**Search over biaxial strain in the (001) plane for the wanted mean nearest-neighbour distance of SiSn (C2/c)**

We want the biaxial strain in the (001) plane at which the mean nearest-neighbour distance of SiSn (C2/c) comes to 2.4804 Å, give or take 0.0009 Å, and we are finding it with r2SCAN in VASP 6.6.1. For now, the set of settings we can run is limited to -1, -0.5, 0, +0.5 and +1 %.

We started at 0 % and got 2.4897 Å. Our current value is too high, and stretching a crystal usually moves its atoms apart. That tells us which side to search, so the next setting was -0.5 %, giving 2.4853 Å.

A straight line through the last two runs reaches the target at about -1.06 %. The nearest setting we can use is -1 %, which gives 2.4810 Å. That is within the tolerance, so the search ends here after three runs.